Crystals that contain silicon: a search by mean nearest-neighbour distance

Among 10 crystals that contain silicon, which one has a mean nearest-neighbour distance of 2.46 Å, within 0.03 Å? I find out with PBEsol calculations in VASP, one crystal at a time. The mean atomic mass of each candidate is already known and listed below.

| candidate | structure | mean atomic mass (u) |
|---|---|---|
| HfSiO4 | F-43m | 45.1 |
| TiW3Si8 | Immm | 68.7 |
| NiPd3Pt2SiGe2 | Pm | 104.6 |
| HfSi3Ge2C2 | Cm | 54.0 |
| Zr2TiTaSi8 | P2 | 53.0 |
| LaSi2 | I4/mmm | 65.0 |
| Zr3Si2O10 | C2/m | 32.7 |
| CaSiP2 | I-42d | 32.5 |
| Nb2Co2SiGe | P-4m2 | 67.4 |
| MnCu2SiS4 | Pmn2_1 | 42.3 |

For crystals that contain silicon, a higher mean atomic mass has mostly gone with a larger mean nearest-neighbour distance in earlier results, and this guides my choice. Starting with TiW3Si8, I find 2.60 Å. Since the value is too high, I move to HfSi3Ge2C2, whose mean atomic mass is lower at 54.0 u. The result is 2.07 Å. From a linear estimate through the last two results, I expect the target near a mean atomic mass of 64.8 u. The closest remaining candidate is LaSi2, at 65.0 u. It yields 2.47 Å. This is the crystal I was looking for, so the search ends after three runs.